## The band gap of crystals that contain aluminium: a search for a wanted value

Among 10 crystals that contain aluminium, we look for one whose band gap is 2.344 eV, to within 0.100 eV. Each candidate is calculated separately with G0W0@PBE, using VASP 6.6.1. All structures had first been relaxed with LDA, and the calculations were then done on those structures.

The following table shows the mean atomic mass for all candidates, taken as known.

```
candidate          mean atomic mass (u)
ScAlCu2O4 (P-3m1)                    33
GaAlAs2 (P3m1)                       62
Al4GaInN6 (P3m1)                     31
GaAl3N4 (P3m1)                       26
ScAlN2 (P3m1)                        25
AlGa3P4 (P-43m)                      45
GaAlSb2 (P3m1)                       85
Al5GaN6 (P31m)                       24
GaAlP2 (P3m1)                        40
GaAlN2 (P3m1)                        31
```

Among crystals that contain aluminium, a higher mean atomic mass has mostly gone together with a smaller band gap in earlier results. This helps us decide which candidate to try next. We begin with ScAlN2, which gives 4.463 eV. Since the value is too high, the next candidate should have a higher mean atomic mass. We take AlGa3P4, with 45 u, which gives 2.031 eV. A linear estimate gives a mean atomic mass of about 42 u. Among the remaining candidates, GaAlP2 comes closest at 40 u. It gives 2.292 eV. This crystal is the one we were looking for, so the search ends here.